### Finding the strain along [0001] under uniaxial stress at which B3SbAs2 (P3m1) reaches a wanted minimum direct gap

At which strain along [0001] under uniaxial stress does the minimum direct gap of B3SbAs2 (P3m1) reach 1.367 eV, within 0.006 eV? We answer this with PBE calculations in GPAW. Runs can be performed at -2.4, -1.6, -0.8 and 0 %, but not at any intermediate setting.

Our first run is at −1.6 % and gives 1.414 eV. The value is above the target. A second run at −2.4 % is needed to find the direction, and gives 1.370 eV. That result meets the target of 1.367 eV within the tolerance, and we stop after two runs.